**Candidates for a given density from crystals that contain carbon**

We look for a crystal among 13 crystals that contain carbon whose density is 12.786 g/cm³, to within 0.300 g/cm³. Each candidate is calculated in turn, using PBEsol in the unnamed code.

For every candidate, the mean atomic mass is known in advance. It is listed below.

```
candidate          mean atomic mass (u)
GePbC2 (P3m1)                        76
TiMoC2 (P4/mmm)                      42
W2MoC3 (P-6m2)                       83
Hf2CO (R3m)                          96
ZrTaCN (R3m)                         75
Ti7NbC4 (R3m)                        40
Ge2SnC3 (Imm2)                       50
CaSbCN (R3m)                         47
VWC2 (R3m)                           65
HfNbCN (P2/m)                        74
HfC (rock salt)                      95
ZrTi2C3 (I4/mmm)                     37
Hf2Ti2NbC5 (Imm2)                    61
```

The choice of candidates follows a trend seen in earlier results for crystals that contain carbon. In these, a higher mean atomic mass usually comes with a higher density. The first candidate is VWC2. Its density comes out as 9.044 g/cm³. Too low, so we move to a higher mean atomic mass. The candidate is HfC, at 95 u. The calculation yields 12.942 g/cm³. This crystal fulfils the target of 12.786 g/cm³. The search is complete.